# A crystal with a set longitudinal speed of sound, sought among crystals that contain rubidium

The 12 candidates are crystals that contain rubidium, and the aim is a longitudinal speed of sound of 2.30 km/s within 0.05 km/s. Calculations use PBE in the unnamed plane-wave code, one candidate per run. Known in advance for all candidates is the mean atomic mass, given in the following table.

\begin{tabular}{lrr}
\hline
candidate & structure & mean atomic mass (u) \\
\hline
RbTlSnF6 & P3m1 & 58.1 \\
CsRb3K2Br6 & Cmmm & 78.9 \\
Cs2Rb3KBr6 & Cmmm & 86.7 \\
Cs4RbCa2As3 & I4/mmm & 92.2 \\
RbLi2Au3 & P-3m1 & 115.0 \\
RbKSn2O3 & R-3m & 58.6 \\
RbKNiO2 & Cmcm & 43.1 \\
RbCl & rock salt & 60.5 \\
Cs3Rb2Ca2As3 & Imm2 & 87.5 \\
Rb2P3 & Fmmm & 52.8 \\
RbF & rock salt & 52.2 \\
Rb2NiO2 & I4/mmm & 52.3 \\
\hline
\end{tabular}

Earlier results for crystals that contain rubidium show that those with a higher mean atomic mass mostly have a lower longitudinal speed of sound. This was used to guide the choice.

The search starts with RbKSn2O3, for which a longitudinal speed of sound of 3.45 km/s is obtained. Above target, so the next candidate has a higher mean atomic mass: RbLi2Au3 at 115.0 u, giving 2.31 km/s. The crystal sought has been found.